Which of these 11 crystals of four elements has an effective electron mass of 0.22 mₑ, within 0.01 mₑ? Each candidate is calculated in turn, with PBEsol+D3(BJ) in SIESTA 5.4.2. Before these calculations, the structures were relaxed with PBE+D3(BJ).

Below is the band gap for each candidate, taken from earlier calculations.

| candidate | structure | band gap (eV) |
|---|---|---|
| BiSbTeSe2 | P2/m | 0.3 |
| LuTlAsCl | R3m | 1.7 |
| Ga4Te2SeS | P3m1 | 0.4 |
| Al4Te2SeS | P3m1 | 0.8 |
| Sb4Se3SI4 | Pm | 1.2 |
| Ga3In3Se4S2 | Cm | 0.5 |
| GaInSeS | Cm | 0.7 |
| In8Te2Se3S3 | Pm | 0.4 |
| BiSbTeSe2 | R3m | 0.3 |
| Bi4Se3SI4 | Pm | 1.4 |
| As4Se3SI4 | Pm | 0.9 |

Among crystals of four elements, earlier results link the two properties. When the band gap is larger, the effective electron mass is mostly larger. The choice follows this.

Start with LuTlAsCl. Result: 0.69 mₑ.

Too high. Next comes a crystal with a smaller band gap, Ga3In3Se4S2 (0.5 eV). Result: 0.10 mₑ.

A straight line through the last two results puts the target at a band gap of about 0.7 eV. Of the candidates left, GaInSeS comes nearest, at 0.7 eV. It gives 0.12 mₑ.

The last result is too low. So a crystal with a larger band gap is next: As4Se3SI4, with 0.9 eV. It gives 0.22 mₑ.

This is the crystal that was sought.